Finding the biaxial strain in the (0001) plane that gives Hf2Ti2C3N (R-3m) the right density

The question is which biaxial strain in the (0001) plane gives Hf2Ti2C3N (R-3m) a density of 9.430 g/cm³, within a tolerance of 0.020 g/cm³. Each step is a calculation with PET-OMat-S, carried out in UPET. Runs are available at -1, 0, +1 and +2 % and at no other settings.

A first calculation at 0 % yields 9.286 g/cm³.

So far the result is too low. Physics offers a guide here: stretching a crystal usually lowers its density. Following that hint, the next run uses −1 % and yields 9.422 g/cm³. This is within the tolerance of the target value, so no further runs are needed.